# Target density of TaNb3As2P2 (C2): determination of the required biaxial strain in the (001) plane

Sought is the biaxial strain in the (001) plane at which TaNb3As2P2 (C2) has a density of 8.15 g/cm³, within 0.03 g/cm³. Calculations with PBEsol in VASP are used. Results can be obtained at 0, +1.5, +3 and +4.5 % and at no intermediate or additional settings.

A first run is made at 0 %, giving 8.54 g/cm³.

It is known that stretching a crystal usually lowers its density. With the current value too high, +1.5 % was therefore chosen next, and 8.34 g/cm³ was obtained.

From a straight line through the last two results, the target is expected at about +2.9 %. The run at +3 %, the nearest possible, gives 8.15 g/cm³.

Since the target is reached within the tolerance, the search is complete.